Which of 10 crystals that contain sulfur has a refractive index of 1.998, within 0.020? We calculate the refractive index for one candidate at a time, with PBEsol in VASP.

We already know the band gap of every candidate from earlier calculations. Here they are.

| candidate | band gap (eV) |
|---|---|
| Mg3ZnS2O2 (Cmmm) | 2.16 |
| K4Li4TeS3 (I4mm) | 2.80 |
| Mg3ZnSeS3 (Pmm2) | 2.52 |
| CuCSN (P6_3mc) | 1.89 |
| Ca5Se4S (Immm) | 1.89 |
| BeCd3S4 (I-42m) | 1.64 |
| Mg3ZnS4 (P-43m) | 2.86 |
| Ag6AsPS6 (R3) | 0.95 |
| Zn2GaCuS4 (I-42m) | 1.30 |
| Mg6Se5S (P-62m) | 2.49 |

For crystals that contain sulfur, earlier results link the two properties: when the band gap is larger, the refractive index is mostly lower. We choose candidates with this in mind.

First we calculate Zn2GaCuS4. We get 2.680.

Too high. K4Li4TeS3 has a larger band gap, 2.80 eV. Its result is 1.995.

This crystal meets the target. No further calculation is needed.